## Matching a required Fermi velocity among crystals of space group P-6m2

Calculations with PBE in VASP 6.6.1, made for one candidate at a time, are to find which of 9 crystals of space group P-6m2 has a Fermi velocity of 3.188 ×10⁵ m/s, within 0.100 ×10⁵ m/s.

The candidates and their known mean atomic masses are as follows.

```
candidate  mean atomic mass (u)
RhRu3                     101.5
CoRu3                      90.5
IrRu3                     123.9
MnFe3                      55.6
VWSb2                     119.6
Co2NiRu                    69.4
LaAuO2                     92.0
CoNiPd                     74.7
LiHfGa                     85.1
```

Among crystals of space group P-6m2, a higher mean atomic mass has mostly gone together with a higher Fermi velocity in earlier results, and the choice of candidates follows this trend.

The first candidate is MnFe3, whose Fermi velocity comes out as 3.072 ×10⁵ m/s. To raise the value, a crystal with a higher mean atomic mass is needed. Co2NiRu, with 69.4 u, gives 2.547 ×10⁵ m/s. Contrary to the rule of thumb, the result for Co2NiRu moved away from the target. The mean atomic mass does not settle the matter, so further candidates follow. Since the value is too low, CoNiPd is chosen next for its higher mean atomic mass of 74.7 u. It yields 2.123 ×10⁵ m/s. The result for CoNiPd moved away from the target, against the rule of thumb, so the mean atomic mass is not all that counts. The search goes on. To raise the value, a crystal with a higher mean atomic mass is needed. LaAuO2, with 92.0 u, gives 3.124 ×10⁵ m/s. This crystal is therefore the one sought, and the search ends.